### The search for a given band gap among crystals of space group R-3m

Which of 11 crystals of space group R-3m has a band gap of 1.154 eV, within a tolerance of 0.200 eV? To answer this, the band gap of individual candidates is calculated in turn with HSE06 in the unnamed code. The crystal structures used in these calculations had previously been relaxed with PBEsol. Each candidate is listed below together with its mean atomic mass, which is already known.

<table>
<tr><th>candidate</th><th>mean atomic mass (u)</th></tr>
<tr><td>CuScO2</td><td>35</td></tr>
<tr><td>YAuO2</td><td>79</td></tr>
<tr><td>BaHgO2</td><td>92</td></tr>
<tr><td>LiAlO2</td><td>16</td></tr>
<tr><td>BaMnF6</td><td>38</td></tr>
<tr><td>Pb2SeS</td><td>131</td></tr>
<tr><td>Cs4TiGeCl12</td><td>60</td></tr>
<tr><td>YSc2Al2N5</td><td>30</td></tr>
<tr><td>LiInO2</td><td>38</td></tr>
<tr><td>LiGaO2</td><td>27</td></tr>
<tr><td>Cs4MoPbCl12</td><td>70</td></tr>
</table>

As earlier results for crystals of space group R-3m show, those with a higher mean atomic mass mostly have a smaller band gap, and this relationship informs the order in which candidates are examined.

1. Starting with Cs4MoPbCl12, the calculated band gap is 0.000 eV.
2. The result is below the target, which points to a crystal with a lower mean atomic mass. For BaMnF6, with a mean atomic mass of 38 u, the value obtained is 5.233 eV.
3. A straight line through the last two results places the target at a mean atomic mass of about 63 u. Of the remaining candidates, Cs4TiGeCl12 comes nearest, with 60 u, and it gives 3.671 eV.

None of the untried candidates has a mean atomic mass between 60 u and 70 u, which is the range that the results and the guiding rule indicate for the wanted crystal. The search is therefore closed without a result. The nearest value obtained was 0.000 eV, for Cs4MoPbCl12.